# Setting the longitudinal speed of sound of Al4GaInN6 (Cm) by adjusting the share of Al replaced by Sc

We look for the share of Al replaced by Sc that brings the longitudinal speed of sound of Al4GaInN6 (Cm) to 7.79 km/s, allowing a deviation of 0.04 km/s. Each run uses PET-OMat-S in UPET. Only the settings 25, 50, 75 and 100 % are available for the runs, so the answer has to be one of these.

The first run, at 100 %, gives 6.98 km/s. Next comes 75 %, which gives 7.03 km/s. It is chosen because the first run, made at the extreme setting, gave a value that was too low, so only settings on the opposite side are left to try. Since the last step helped but fell short, the next run goes further, to 50 %, and gives 7.41 km/s. From a straight line through the two latest points, the target should be near 25 %. At 25 %, the nearest possible setting, we get 7.78 km/s. This meets the target: at 25 % we obtain 7.78 km/s, after four runs in total.